This study seeks the biaxial strain in the (11-20) plane that brings the density of InTlB2O6 (R-3) to 6.82 g/cm³, within 0.01 g/cm³, by means of PET-OMAD-S calculations with UPET. The available runs are restricted to settings of -3, -2, -1 and 0 %.

At 0 %, the first result is 6.59 g/cm³. The value obtained so far is too low. Since stretching a crystal usually lowers its density, the next run used -2 %, which gave 6.74 g/cm³. The straight line through the preceding two runs meets the target at roughly -3.1 %. At the nearest available setting, -3 %, the result is 6.82 g/cm³. The result agrees with the target of 6.82 g/cm³ within the tolerance, which concludes the search.

A summary of all runs, arranged in the order in which they were made, is provided below.

```
strain (%)  density (g/cm³)
0                      6.59
-2                     6.74
-3                     6.82
```